Finding the pressure that gives Na2MgC2O6 (R-3) the right minimum direct gap

Calculations with HSE06+D3(BJ)-ATM in the unnamed plane-wave code are used to track down the pressure at which the minimum direct gap of Na2MgC2O6 (R-3) comes to 6.69 eV, allowing a margin of 0.02 eV. These calculations started from structures already relaxed with PBE. Because runs can only be performed at 0, 2.5, 5 and 7.5 GPa, the question comes down to choosing among these settings.

To begin with, a run at 0 GPa gives 6.53 eV. The search began at the edge of the range, where the result turned out too low. That narrowed the options to settings on one side only, and the following run, with 5 GPa, gives 6.73 eV. With the target caught between 0 GPa and 5 GPa, a run at 2.5 GPa is the natural next step. It yields 6.64 eV. The search closes without a match. The target of 6.69 eV lies between the results for 2.5 GPa and 5 GPa, two adjacent settings, but both miss by more than the tolerance allows. Of the pair, 5 GPa comes nearest with 6.73 eV. Interpolating linearly between them puts the target at about 3.9 GPa.